**Looking for the thickness of a hydrogen-capped film with (11-20) faces that gives SiGe (wurtzite) the wanted ionisation energy**

At which thickness of a hydrogen-capped film with (11-20) faces does the ionisation energy of SiGe (wurtzite) come to 4.867 eV, give or take 0.030 eV? We answer this with HSE06@PBE runs in GPAW. All geometries had been relaxed with PBE before this step. The available settings are limited to 5.9, 7.9, 9.9 and 11.9 Å, and the answer must be sought among these.

Starting point 5.9 Å, result 5.495 eV. Since the first run already used an extreme setting and its value was too high, the search can only move one way. 7.9 Å is next and gives 5.155 eV.

Still not there, though the direction is right. At 11.9 Å we get 4.850 eV. That matches 4.867 eV within the tolerance. Search finished.